Finding the biaxial strain in the (001) plane that gives AlInAsP (Pmm2) the wanted in-plane stress

Here we search for the biaxial strain in the (001) plane at which the in-plane stress of AlInAsP (Pmm2) equals -1.6 GPa to within 0.3 GPa, using PET-OMat-S in UPET 0.3.1. We can only run the calculation at -3, -1.5, +1.5 and +3 %.

Our first run is at +1.5 % and gives 1.4 GPa. With the value too high at this point, the physics helps: more stretching needs more tensile stress. Following that, the next setting is -3 %, which gave -3.1 GPa. Following a straight line through the last two runs, the target falls at about -1.5 %. So the next run is at -1.5 %, the nearest available setting, giving -1.5 GPa. With that, the result is within the tolerance and the search is done.